The lattice parameter a of Sn2AsI (R-3m) as a function of pressure, and where it meets the target

To see at which pressure Sn2AsI (R-3m) attains a lattice parameter a of 4.1743 Å, within 0.0080 Å, we run a sequence of calculations with LDA in GPAW. It is worth stating the constraint explicitly: the only settings available for runs are 0, 1.5, 3 and 6 GPa.

At 1.5 GPa, the starting point, the result is 4.1898 Å. The value so far is too high. Since pressure usually shortens the lattice parameters, the next setting should lie on the side this indicates, and so we take 3 GPa, which gives 4.1497 Å. Between the neighbouring settings 1.5 GPa and 3 GPa the result passes the target of 4.1743 Å, yet neither run falls within the tolerance. The best we have is 1.5 GPa, which gives 4.1898 Å. If we interpolate linearly, the target corresponds to about 2.1 GPa.